# A target ionisation energy among films that contain aluminium

Among 12 films that contain aluminium, one with an ionisation energy of 6.0 eV, within 0.1 eV, is sought. Candidates are calculated one at a time with LDA in Quantum ESPRESSO. The crystal structures were relaxed beforehand with PBEsol. From earlier calculations, the band gap of every candidate is already known.

| candidate | crystal structure | film | band gap (eV) |
|---|---|---|---|
| AlBAsN(11-20) | R3m | 9.8 Å | 0.662 |
| AlInSi2O7(001) | – | 9 Å, In at the surface | 2.067 |
| Al2O3(100) | C2/m | 22.9 Å | 4.306 |
| Al2Ga4Sb3As3(11-20) | – | 8 Å, Sb at the surface | 0.427 |
| Al2Si2O7(001) | – | 9 Å, Al at the surface | 4.730 |
| Al5SbAs4(11-20) | R3m | 8.2 Å | 0.872 |
| ScAlN2(110) | P4/mmm | 8.6 Å | 1.270 |
| AlGa2N3(010) | Immm | 8.3 Å | 0.845 |
| AlGa4As4P(100) | I-4m2 | 8.0 Å | 0.935 |
| ScAlMgO4(11-20) | R3m | 8.1 Å | 3.643 |
| ScAlSi2O7(001) | – | 9 Å, Sc at the surface | 2.452 |
| AlAgSe2(110) | I-42d | 10.4 Å | 1.582 |

For films that contain aluminium, earlier results show that the ionisation energy is mostly higher when the band gap is larger, so the next candidate is chosen with that in mind.

First up is ScAlN2(110), with a result of 3.9 eV. Too low, so the search moves to a larger band gap. Al2O3(100), at 4.306 eV, gives 7.1 eV. By a straight line through the last two results, the target lies at a band gap of roughly 3.262 eV. Next is ScAlMgO4(11-20) (3.643 eV), with a result of 6.0 eV. This crystal meets the target within the tolerance, which ends the search.